Using MACE at the MACE-MPA-0+D3(BJ) level, we search for the biaxial strain in the (0001) plane at which Al3GaO6 (R-3) attains a volume per atom of 9.34 Å³, to within 0.03 Å³. No settings other than -2, -1, 0, +1 and +2 % were included in the calculations.

The first calculation, at 0 %, gives 9.47 Å³. The result to date is too high. It is established that stretching a crystal usually gives it more volume, so the search continues with -2 %, for which a value of 9.19 Å³ is obtained. The last two runs, joined by a straight line, indicate a setting of about -0.9 %. The nearest available choice is -1 %, returning 9.33 Å³. This value meets the target within the tolerance, and no further calculations are required.